This section shows how the biaxial strain in the (0001) plane needed for a band gap of 0.211 eV in MoTe2 (P6_3/mmc) can be found by calculation. We accept a deviation of 0.020 eV and use LDA in CP2K. The calculations can be carried out only at the following settings: 0, +1.5, +3 and +4.5 %.

The first run, at 0 %, gives 0.648 eV.
Since the first run sat at the edge of the available settings and its value was too high, the remaining settings all lie on one side. Of these, +3 % is tried next and gives 0.419 eV.
The last two runs define a straight line, which crosses the target at approximately +5.7 %. At the nearest available setting, +4.5 %, we obtain 0.215 eV.
The result meets the target of 0.211 eV within the tolerance, and no further runs are needed.